Among 10 crystals of four elements, a crystal with a minimum direct gap of 1.9 eV within 0.1 eV is sought. The candidates are calculated one after another with PBE in VASP. Values of the formation energy are available from earlier calculations for all candidates and are collected in the table below.

```
candidate   structure  formation energy (eV/atom)
Al2InSb2As         Cm                      −0.213
NaSr3BiO6        R-3c                      −2.134
Ba2ZnMoO6       Fm-3m                      −2.337
Zn5TeSe2S2        R3m                      −0.654
Cs2Na2PBr        P4mm                      −0.767
ScAlInN3         Imm2                      −0.800
La2ScAl3O9       Cmmm                      −3.151
MgCd3HgTe5       Imm2                      −0.478
ScGaCu2O4        P2/m                      −1.819
RbScSiO4         P6_3                      −2.896
```

For crystals of four elements, it is known from earlier results that the minimum direct gap is mostly smaller where the formation energy is higher. This relation served as a guide in the search. The first candidate is Al2InSb2As, for which a minimum direct gap of 0.4 eV is obtained. This result is too low, so a crystal with a lower formation energy is taken next: ScGaCu2O4, with a formation energy of −1.819 eV/atom. It gives 1.4 eV. The last two results, joined by a straight line, indicate a formation energy of approximately −2.622 eV/atom. The candidate closest to this, RbScSiO4 (−2.896 eV/atom), gives 4.3 eV. Linear estimation based on the previous two results points to a formation energy of about −2.005 eV/atom. Accordingly, NaSr3BiO6, with −2.134 eV/atom, is calculated next, giving 2.0 eV. This crystal is therefore the one that was sought, and the search was concluded after four runs.